Protocol: setting the minimum direct gap of CdSe (wurtzite) through the pressure

The aim of this experiment is to find the pressure at which CdSe (wurtzite) has a minimum direct gap of 0.50 eV, with a tolerance of 0.01 eV. The runs use LDA in GPAW 26.7.0. The possible settings for a run are limited to 0, 1, 2 and 4 GPa, so the answer has to be found among these values.

At 0 GPa, the starting point, the calculation gives 0.46 eV. At the outer end of the range, the first run fell short of the target. This leaves one direction open, and the protocol continues with 2 GPa. The value obtained there is 0.53 eV. A linear estimate from the last two points puts the target near 1.1 GPa, so the run is made at 1 GPa, the closest setting available, and gives 0.50 eV. That is within the tolerance, and no further run is needed.